To find the biaxial strain in the (001) plane giving InHF2 (P4/mmm) a mean nearest-neighbour distance of 1.9561 Å (tolerance 0.0010 Å), a series of PBEsol calculations was carried out in Quantum ESPRESSO. Runs can be carried out at -2.4, -1.6, -0.8 and 0 %, and nowhere in between.

The initial calculation, at 0 %, returns 1.9694 Å.
At this stage the result is too high. It is known that stretching a crystal usually moves its atoms apart, so the search moved to −0.8 %, which gave 1.9628 Å.
A straight line through the last two runs reaches the target at about −1.61 %. The nearest available setting is −1.6 %, which gives 1.9563 Å.
This lies within the tolerance, so the search ends here.